### Finding the thickness of a hydrogen-capped film with (111) faces that gives C (diamond) a wanted ionisation energy

At which thickness of a hydrogen-capped film with (111) faces does the ionisation energy of C (diamond) reach 3.92 eV, within 0.03 eV? To answer this, calculations with LDA in ABINIT are run at several settings. Before these calculations, the crystal structures had been relaxed with a different method, namely PBEsol. The settings available for the runs are limited to 4.1, 8.2, 12.3 and 16.4 Å.

A first calculation at 12.3 Å returns 3.77 eV. This is too low, and a single run does not tell us which way to move, so a second run is made at 4.1 Å. It gives 4.33 eV. Because the target falls between the values found at 4.1 Å and 12.3 Å, we next try 8.2 Å, which gives 3.92 eV. The result is close enough to the target value of 3.92 eV to fall within the tolerance, and the search is complete after three runs.

For reference, every run discussed so far is collected in the following table, in the order in which it was carried out.

| thickness (Å) | ionisation energy (eV) |
|---|---|
| 12.3 | 3.77 |
| 4.1 | 4.33 |
| 8.2 | 3.92 |